The density of AlP (zinc blende) as a function of share of P replaced by As

The question is this. At which share of P replaced by As does the density of AlP (zinc blende) reach 2.3 g/cm³, within 0.1 g/cm³? We answer it with calculations using PBEsol in VASP. The available settings are limited to 0, 25, 50, 75 and 100 %. Other settings cannot be computed.

A first calculation at 75 % gives 3.4 g/cm³. The result is too high, but one point alone does not show the direction. A second run at 100 % gives 3.7 g/cm³. The direction was wrong. A run on the opposite side, at 50 %, gives 3.1 g/cm³. We moved in the right direction, but not far enough. So we continue to 0 %, which gives 2.4 g/cm³. The result lies within the tolerance, so no further runs are needed.